Among 9 films that contain sulfur, we looked for an ionisation energy of 5.89 eV to within 0.09 eV, calculating one candidate at a time with PW91 in SIESTA. The structures used here had been relaxed beforehand with PBE. The band gap of each candidate was already known from earlier calculations and is listed below.

```
candidate          crystal structure    film  band gap (eV)
TiTl2As2S6(10-10)                P-3  17.2 Å          1.073
Cd5Te2Se2S(11-20)                R3m   4.5 Å          2.175
Hf3As2S3(10-10)                P-62m   6.2 Å          0.151
Sn4PbTe2S3(11-20)                R3m   8.6 Å          0.966
Zn5SeS4(11-20)                   R3m   5.8 Å          2.621
MgZn2SeS2(11-20)                P3m1   5.9 Å          2.742
GaCuS2(100)                   Pmn2_1   5.7 Å          1.069
CaMg2Sn2S5(100)               I4/mmm   4.0 Å          2.189
SrCaTeS(11-20)                   R3m   6.6 Å          1.338
```

For films that contain sulfur, earlier results indicated that the ionisation energy is mostly higher where the band gap is larger. The choice was guided by this.

We started with Sn4PbTe2S3(11-20), which gave 4.49 eV. This was too low, so a crystal with a larger band gap came next: CaMg2Sn2S5(100), whose band gap is 2.189 eV. It gave 4.99 eV. The result fell short of the target, so we went to MgZn2SeS2(11-20), whose band gap of 2.742 eV is larger. It gave 5.91 eV. The result was within the tolerance, and the search ended with this crystal.